Screening crystals that contain selenium for a crystal with a given minimum direct gap

Using r2SCAN+rVV10 in the unnamed code, we calculate the minimum direct gap of 10 crystals that contain selenium one by one until a value of 0.680 eV, within 0.050 eV, turns up. The table below gives the known mean atomic mass of every candidate.

```
candidate    structure  mean atomic mass (u)
ZnSnSe2          P-6m2                 85.51
Ga8Te2Se3S3       P3m1                 71.63
Pb4Se3S           Pmmm                137.22
Ga2GeSb2Se7       P3m1                 84.03
Sc2Ge2Te4Se         Cm                 91.62
As2Te2Se          R-3m                 96.80
Hf2SeS3           P3m1                 88.69
Sb2TeSe2          R-3m                105.81
In8TeSe6S         P3m1                 97.00
Be4Se3O          P-43m                 36.12
```

For crystals that contain selenium, earlier results show that the minimum direct gap is mostly smaller where the mean atomic mass is higher. We let this guide the search. Candidate one: Pb4Se3S. Result: 0.490 eV. Because the result is too low, Sb2TeSe2 is calculated next. Its mean atomic mass of 105.81 u is lower, and it yields 0.557 eV. A linear estimate based on the last two results gives a mean atomic mass of about 48.15 u. The closest remaining candidate, Be4Se3O with 36.12 u, gives 2.129 eV. From the last two results, a linear estimate places the target at a mean atomic mass of about 100.36 u. Among the candidates left, In8TeSe6S with 97.00 u is nearest. It gives 0.682 eV. The result is close enough to 0.680 eV, so we have found the crystal we were after.